We looked for the thickness of a film with (110) faces at which the mean nearest-neighbour distance of InN (zinc blende) comes to 2.117 Å, allowing a tolerance of 0.002 Å. Each run used PBEsol in GPAW 26.7.0. Bear in mind that we can only look at 5.3, 7.1, 8.8 and 10.6 Å, since those are the settings for which runs can be done here.

Starting from 7.1 Å, the first result is 2.101 Å. This falls short of the target, but a single run cannot tell which way to go. A second run at 5.3 Å gives 2.085 Å.

That step took the value the wrong way. A run on the other side, at 8.8 Å, yields 2.113 Å. The change went the right way but too little. Pushing on to 10.6 Å gives 2.117 Å. That is close enough to the target of 2.117 Å, and the search ends.